## Selecting from point defects in crystals that contain aluminium by substitution energy

Using HSE06 in the unnamed code, candidates from 10 point defects in crystals that contain aluminium are calculated one after another to find a substitution energy of 7.76 eV, within 0.20 eV. Earlier calculations give the distance to the site's neighbours of each candidate, as listed below.

| candidate | crystal structure | defect | mean distance to neighbours (Å) |
|---|---|---|---|
| TaAl3 | I4/mmm | Hg-doped, cell of 36 atoms | 2.8629 |
| AlCuO2 | P6_3/mmc | As-doped, cell of 32 atoms | 2.0748 |
| AlCu | C2/m | Cd-doped, cell of 30 atoms | 2.8139 |
| Al3Ni2 | P-3m1 | Fe-doped, cell of 45 atoms | 2.5013 |
| TiTaAl2 | P4/mmm | Ga-doped, cell of 32 atoms | 2.8401 |
| CaAl2Ni3 | P6/mmm | Zr-doped, cell of 36 atoms | 3.0904 |
| Sc2AlSi2 | P4/mbm | Cd-doped, cell of 30 atoms | 2.6854 |
| AlRu | CsCl type | Au-doped, cell of 32 atoms | 2.5953 |
| AlPd | CsCl type | Ni-doped, cell of 32 atoms | 2.5635 |
| Al2Ru | Fddd | Mn-doped, cell of 48 atoms | 2.5919 |

In earlier results for point defects in crystals that contain aluminium, the substitution energy is mostly lower where the distance to the site's neighbours is larger. This is used to choose the next candidate. First in line is Cd-doped AlCu, whose substitution energy is 0.51 eV. This is too low, so a crystal with a smaller distance to the site's neighbours is next: As-doped AlCuO2, with 2.0748 Å. It gives 7.73 eV. That value lies close enough to 7.76 eV, and this crystal ends the search after two runs.